**Search among films with (11-20) faces that contain silicon for a target surface energy**

We look for a crystal among 12 films with (11-20) faces that contain silicon with a surface energy of 1.653 J/m², to within 0.050 J/m². Each run covers one candidate, with PBEsol in Quantum ESPRESSO.

Known mean nearest-neighbour distance of the candidates, from earlier calculations:

\begin{tabular}{lrrr}
\hline
candidate & crystal structure & film & mean nearest-neighbour distance (Å) \\
\hline
Si3C(11-20) & P3m1 & 5.1 Å & 1.969 \\
ZrSiC2(11-20) & P6\_3mc & 8.2 Å & 1.925 \\
LaNi2Si(11-20) & R-3m & 6.0 Å & 2.425 \\
TiNiSi4(11-20) & R-3m & 3.6 Å & 2.299 \\
La2CuAgSi2(11-20) & P-6m2 & 4.2 Å & 2.579 \\
VSiC2(11-20) & P3m1 & 4.7 Å & 1.843 \\
CdSiAs2(11-20) & R3m & 4.1 Å & 2.365 \\
MgSiN2(11-20) & R-3m & 8.5 Å & 1.849 \\
VCoNiSi3(11-20) & R3m & 3.8 Å & 2.243 \\
WSiC2(11-20) & P3m1 & 7.7 Å & 1.888 \\
CoNiSi4(11-20) & R-3m & 7.5 Å & 2.298 \\
CoAgSi4(11-20) & R-3m & 7.6 Å & 2.295 \\
\hline
\end{tabular}

In earlier results for films with (11-20) faces that contain silicon, the surface energy is mostly lower where the mean nearest-neighbour distance is larger. This is used to pick candidates.

The first calculation, for La2CuAgSi2(11-20), gives 1.251 J/m². Too low. We move to a smaller mean nearest-neighbour distance and take LaNi2Si(11-20) (2.425 Å), which gives 1.633 J/m². This crystal is therefore the one looked for. Search complete after two runs.